Target: a minimum direct gap of 1.677 eV, within 0.060 eV. Candidates: 13 crystals that contain mercury. Method: HSE06 in VASP, one candidate per run. The geometries had been relaxed with PBE before the present calculations.

Known beforehand for all candidates is the mean atomic mass, given here:

```
candidate           mean atomic mass (u)
CdHg2Se3 (P3m1)                      125
CdHg2Te3 (P3m1)                      149
Cd4Hg2Te5S (P3m1)                    127
MgZn2HgTe4 (P-4m2)                   108
MgZn3HgS5 (R3m)                       58
MgHgTeSe (R3m)                       108
Zn4HgTeSe4 (Imm2)                     91
ZnHg2SeS2 (P3m1)                     102
Zn2CdHgS4 (P3m1)                      72
CdHg2Te2Se (I-4m2)                   141
CdHg2S3 (P3m1)                       102
ZnHgSe2 (R3m)                        106
Zn2HgTe2S (P3m1)                     103
```

Previous results on crystals that contain mercury indicate that the minimum direct gap is mostly smaller when the mean atomic mass is higher. This trend directs the search. The search starts with ZnHg2SeS2, which gives 0.444 eV. The value is too low. The candidate MgZn3HgS5 has a lower mean atomic mass, 58 u, and its result is 1.954 eV. Fitting a straight line to the last two points places the target near a mean atomic mass of 66 u. Zn2CdHgS4, with 72 u, is nearest among those left and yields 1.686 eV. This crystal is the one sought, and the search stops after three runs.